The task is to find the thickness of a film with (100) faces at which NbAs2 (C2/m) has a surface energy of 1.496 J/m², within 0.002 J/m², using PET-MAD-S 1.6 in UPET 0.3.1. Calculations are available only at the following settings: 4.1, 8.1, 12.2 and 16.3 Å.

The search begins at 16.3 Å, with a result of 1.502 J/m². Because the first setting lay at the limit of the range and the value came out too high, only one side is left to search. The run at 12.2 Å gives 1.496 J/m². The value falls inside the tolerance around the target, 1.496 J/m², and the search ends.